Finding a crystal with a target ionisation energy among films with (11-20) faces

Among 14 films with (11-20) faces, find one with an ionisation energy of 5.58 eV (tolerance 0.08 eV). Calculations: r2SCAN in GPAW, one candidate per run. The structures were relaxed with PBEsol beforehand.

Here are the candidates with their band gap, taken from earlier calculations:

\begin{tabular}{lrrr}
\hline
candidate & crystal structure & film & band gap (eV) \\
\hline
PtTeSe(11-20) & P3m1 & 3.9 Å & 0.486 \\
CdHgTeSe(11-20) & P3m1 & 4.5 Å & 2.099 \\
Al2AsP(11-20) & P3m1 & 11.8 Å & 1.956 \\
GeTe(11-20) & – & 10 Å, Ge at the surface & 0.683 \\
Ge(11-20) & P6\_3/mmc & 6.0 Å, H-capped & 2.248 \\
BaAlSiH(11-20) & P3m1 & 10.8 Å & 0.674 \\
GaInBP3(11-20) & P3m1 & 7.5 Å & 1.105 \\
SiGe2Sn(11-20) & P3m1 & 4.1 Å, H-capped & 2.873 \\
SnGeSiC(11-20) & P3m1 & 7.4 Å & 0.474 \\
Al2GaP3(11-20) & P3m1 & 7.7 Å & 1.639 \\
BeGeAs2(11-20) & R3m & 3.8 Å & 1.115 \\
Ga2AsP(11-20) & R3m & 7.8 Å & 1.379 \\
RbBa2PCl2(11-20) & P-6m2 & 8.9 Å & 1.264 \\
GaInSbP(11-20) & P3m1 & 6.3 Å & 0.891 \\
\hline
\end{tabular}

Going by past results for films with (11-20) faces, those with a larger band gap mostly show a higher ionisation energy, and the candidate is chosen accordingly.

The first candidate is SnGeSiC(11-20), with an ionisation energy of 4.73 eV. Fell short. Next, BeGeAs2(11-20), whose band gap is larger at 1.115 eV, gives 5.56 eV. This crystal fits, so the search stops.